Looking through crystals that contain selenium for the right elastic constant C12

Among 11 crystals that contain selenium, we looked for a crystal whose elastic constant C12 came to 28.84 GPa, to within 1.00 GPa, running PET-OMAD-S+D3(BJ) in UPET 0.3.1 for one candidate at a time.

Earlier calculations had already given us the mean nearest-neighbour distance of all the candidates. They are listed here.

| candidate | mean nearest-neighbour distance (Å) |
|---|---|
| Al2Ga2Te2SeS (P3m1) | 2.49 |
| Be3CdSe3S (R3m) | 2.21 |
| Zn6TeSe3S2 (P3m1) | 2.37 |
| MgZn5Te3Se3 (P3m1) | 2.49 |
| SrSe (rock salt) | 3.06 |
| Cd4SeS3 (P3m1) | 2.51 |
| YAgSe2 (P3m1) | 2.61 |
| MgZnSe2 (P3m1) | 2.45 |
| BiSbSe3 (R3m) | 2.83 |
| Mg5TeSe4 (I4/m) | 2.65 |
| Zn6SeS5 (P-4m2) | 2.31 |

For crystals that contain selenium, earlier results suggested that when the mean nearest-neighbour distance was larger, the elastic constant C12 was mostly lower. That steered the choice.

1. The first candidate was Cd4SeS3, and its elastic constant C12 came out as 56.41 GPa.
2. To bring the value down, the next pick had a larger mean nearest-neighbour distance. It was SrSe, whose mean nearest-neighbour distance was 3.06 Å, and the result was 16.38 GPa.
3. The linear estimate from the last two results gave a mean nearest-neighbour distance of about 2.89 Å for the target. Nearest among the rest was BiSbSe3, at 2.83 Å, with a result of 27.39 GPa.
4. The value was too low. Next came Mg5TeSe4, a crystal with a smaller mean nearest-neighbour distance (2.65 Å), and it gave 35.87 GPa.

We stopped the search without a match. Going by the rule that guided it and what we had already computed, the mean nearest-neighbour distance had to land between 2.65 Å and 2.83 Å to reach 28.84 GPa. No candidate we hadn't tried yet sat in that window. Of everything we ran, BiSbSe3 came closest, with 27.39 GPa.